Here the biaxial strain in the (001) plane is varied until the calculated volume per atom of SiGe3 (P-4m2) lies within 0.04 Å³ of 21.64 Å³. All runs use PBEsol in GPAW 26.7.0. Runs are possible only at the following settings: -3, -2, -1 and 0 %.

The initial run is made at 0 % and returns 22.18 Å³. The latest result is too high. The next setting is taken from the side indicated by the fact that stretching a crystal usually gives it more volume, so the search proceeds to −1 %, where the value is 21.91 Å³. The linear estimate from the last two runs is about −2.0 %. Taking the nearest available setting, −2 %, the calculation gives 21.63 Å³. This meets the target within the allowed tolerance, and the search ends with three runs in total.